Screening crystals that contain phosphorus for a chosen value of maximum zone-centre phonon frequency without LO shift

Using MACE-MPA-0 in MACE, we calculate the maximum zone-centre phonon frequency without LO shift of 13 crystals that contain phosphorus one at a time until one reaches 589 cm⁻¹, within 30 cm⁻¹. The following table gives the mean nearest-neighbour distance of every candidate, as found in earlier calculations.

| candidate | structure | mean nearest-neighbour distance (Å) |
|---|---|---|
| Na3PH6O7 | R3 | 1.4083 |
| Al6As3P2N | P31m | 2.2176 |
| Al3As2P | Cmc2_1 | 2.4141 |
| Sr3GaPO7 | P6_3mc | 1.8364 |
| Al4As3P | I-42m | 2.4196 |
| MgGeP2 | I-42d | 2.3955 |
| Al4B4As3P5 | P3m1 | 2.1695 |
| LaYRu4P4 | C2/m | 2.5123 |
| Al5GaAs5P | Cm | 2.4452 |
| In3As2P | Pmm2 | 2.6258 |
| GaRu2P | P2_1 | 2.3460 |
| InBAsP | R3m | 2.1677 |
| NiReP | half-Heusler | 2.3648 |

Among crystals that contain phosphorus, a larger mean nearest-neighbour distance has mostly gone together with a lower maximum zone-centre phonon frequency without LO shift in earlier results. This trend, which we apply only within crystals that contain phosphorus, guides our choice.

For the first candidate, Al4As3P, the calculation gives 380 cm⁻¹. Since the result is below the target, we turn to a crystal with a smaller mean nearest-neighbour distance, namely NiReP (2.3648 Å). It gives 213 cm⁻¹. Contrary to the rule of thumb, NiReP takes us further from the target. The mean nearest-neighbour distance evidently does not decide everything, and we go on from here. Since the result is below the target, we turn to a crystal with a smaller mean nearest-neighbour distance, namely Al6As3P2N (2.2176 Å). It gives 531 cm⁻¹. Taking the last two results as points on a straight line places the target at a mean nearest-neighbour distance near 2.1908 Å. With 2.1695 Å, Al4B4As3P5 is the nearest remaining candidate. It gives 603 cm⁻¹. We have therefore found the crystal in question and can stop here.